# Tuning the energy above the undeformed crystal of CsPbBr3 (cubic perovskite) through the isotropic strain

The energy above the undeformed crystal of CsPbBr3 (cubic perovskite) depends on the isotropic strain. We look for the isotropic strain that gives 6.9 meV/atom, within 1.0 meV/atom. For this we run PBEsol calculations in the unnamed plane-wave code. The calculations can be done only at +0.6, +1.2, +1.8, +2.4 and +3 %.

We begin with +1.2 %. This gives 3.4 meV/atom.

The result so far is too low. We know that the energy rises as the crystal is deformed further. So the next run uses +1.8 %. It gives 7.4 meV/atom.

This value is close enough to the target. No further runs are needed.